The task is to bring the density of AlIn3O6 (R3) to 6.89 g/cm³, within 0.01 g/cm³, by changing the biaxial strain in the (0001) plane. Each run is a PBEsol calculation in the unnamed plane-wave code. The available settings are -3.6, -2.4, -1.2 and 0 %. Runs at any other setting are not possible.

We start at -1.2 %. The result is 6.81 g/cm³. From physics we know that stretching a crystal usually lowers its density. The current value is too low, so we move to -2.4 %. The result is 6.90 g/cm³. The value matches 6.89 g/cm³ within the tolerance, and no further run is needed.